We look for the biaxial strain in its plane at which SnSe2 (single layer) has a band gap of 0.684 eV, within 0.007 eV, and run PBEsol calculations in FLEUR to find it. Before these calculations, we relax all crystal structures with PBE. The data set contains runs at -1.2, 0, +1.2 and +2.4 % only.

A first run at 0 % returns 0.729 eV. Since the value is too high and one run gives no direction, the next run goes to +1.2 %. It returns 0.774 eV. A straight line through the last two runs reaches the target at about -1.2 %. The nearest available setting is -1.2 %, which gives 0.680 eV. This lies within the tolerance, so the search stops.

This table collects the runs described so far and keeps their order of execution.

| strain (%) | band gap (eV) |
|---|---|
| 0 | 0.729 |
| 1.2 | 0.774 |
| -1.2 | 0.680 |